We wish to determine the biaxial strain in its plane for which GeSnSe2 (single layer) has a film height of 8.297 Å, allowing a tolerance of 0.009 Å. Each trial is a calculation with r2SCAN+rVV10, carried out in VASP. The admissible settings for a run are 0, +1.5, +3 and +4.5 %. No other values can be treated.

The first run, at +1.5 %, gives 8.355 Å. This is too high. With a single run the direction is not yet known, so a second run is made at +3 %. It gives 8.294 Å. The result is within the tolerance, so the target of 8.297 Å is met and no further runs are needed. Interpolated between the runs, the setting for exactly 8.297 Å is about +2.93 %.